Setting the in-plane stress of BN (P-6m2) by varying the biaxial strain in the (0001) plane

The question is which biaxial strain in the (0001) plane gives BN (P-6m2) an in-plane stress of -10.090 GPa, with a tolerance of 2.000 GPa. LDA calculations in VASP 6.6.1 settle it. Only the settings -1.6, -0.8, +0.8 and +1.6 % are available for calculation, and no values in between can be run.

First, +0.8 %: the run gives 8.860 GPa. It is known that more stretching needs more tensile stress. Because the current value is too high, the next run used -1.6 % and obtained -19.883 GPa.

By a straight line through the last two runs, the target lies at about -0.78 %. Taking the nearest setting, -0.8 %, the result is -9.564 GPa. That result is within the tolerance, and the search stops after three runs.

Each run mentioned above appears in the table below, listed in the order it was made.

```
strain (%)  in-plane stress (GPa)
0.8                         8.860
-1.6                      -19.883
-0.8                       -9.564
```